## Choice of strain along [100] under uniaxial stress for a set mean nearest-neighbour distance of CaYb (Pmmn)

The question is at which strain along [100] under uniaxial stress the mean nearest-neighbour distance of CaYb (Pmmn) reaches 3.738 Å, within 0.003 Å. Calculations with PBEsol in VASP 6.6.1 answer it. Only the settings -2.25, -1.5, -0.75 and 0 % are available for runs.

Run one is at -2.25 %. It gives 3.708 Å. The result up to now is too low. The relevant fact is that stretching a crystal usually moves its atoms apart. This points toward -0.75 %. At -0.75 % the value is 3.757 Å. A straight line through the last two runs reaches the target at about -1.33 %. The nearest available setting is -1.5 %. It gives 3.736 Å. This lies within the tolerance, and the search ends.